The task is to find, among 12 crystals that contain phosphorus, a crystal with a longitudinal speed of sound of 6.2 km/s, within 0.1 km/s. We calculate the longitudinal speed of sound for one candidate after another, with PBEsol in SIESTA. From earlier calculations, the volume per atom of each candidate is already known. The values are listed below.

| candidate | structure | volume per atom (Å³) |
|---|---|---|
| Mg2SiGeP4 | I-4 | 21.7 |
| AlIn2P3 | I-4m2 | 24.0 |
| ScP | rock salt | 18.1 |
| Ga2SbP | P3m1 | 24.7 |
| TaNbP2 | Imm2 | 15.5 |
| Al2SbP | P3m1 | 24.9 |
| In2SbP | P3m1 | 30.3 |
| Al3SbAsP | P3m1 | 24.4 |
| Al3As2P | P3m1 | 22.3 |
| BaHg2P2 | P-3m1 | 24.8 |
| Mg6AsP3 | R-3m | 22.3 |
| Al3SbP2 | P3m1 | 23.5 |

Earlier results for crystals that contain phosphorus show that those with a larger volume per atom mostly have a lower longitudinal speed of sound. We use this to guide the choice of candidates.

The calculation for Al2SbP comes first and gives 5.7 km/s.

The result is below the target. We therefore choose a candidate with a smaller volume per atom, namely Al3SbP2 at 23.5 Å³, and obtain 6.2 km/s.

That matches the target of 6.2 km/s, so this is the crystal we wanted, and the search is complete after two runs.